### Matching a set work function within films with (100) faces

This section looks for a crystal among 9 films with (100) faces whose work function is 4.733 eV, within 0.080 eV. Candidates are calculated one after another with PBE in Quantum ESPRESSO.

The table below lists the mean nearest-neighbour distance of each candidate, taken from earlier calculations.

| candidate | crystal structure | film | mean nearest-neighbour distance (Å) |
|---|---|---|---|
| SrLaBi(100) | I4/mmm | 7.3 Å | 3.3994 |
| InSn2(100) | P2_1 | 8.9 Å | 3.1049 |
| Ag3Pd(100) | Pnnm | 7.5 Å | 2.8280 |
| La2Sb(100) | I4/mmm | 9.3 Å | 3.2748 |
| W2Mo(100) | C2/m | 9.5 Å | 2.6700 |
| VMnO4(100) | Cmmm | 12.7 Å | 1.8409 |
| Fe5Ni(100) | Cmmm | 6.0 Å | 2.4467 |
| NiCu6(100) | C2/m | 8.4 Å | 2.4926 |
| ZrHf3N4(100) | Imm2 | 4.7 Å | 2.1110 |

The choice of candidates follows a pattern seen in earlier results for films with (100) faces: a larger mean nearest-neighbour distance mostly comes with a smaller work function.

Starting with La2Sb(100), the calculation gives 2.817 eV. That is too low, so a crystal with a smaller mean nearest-neighbour distance comes next: Fe5Ni(100), with 2.4467 Å. It gives 4.748 eV. The search ends here, since this crystal meets the target of 4.733 eV.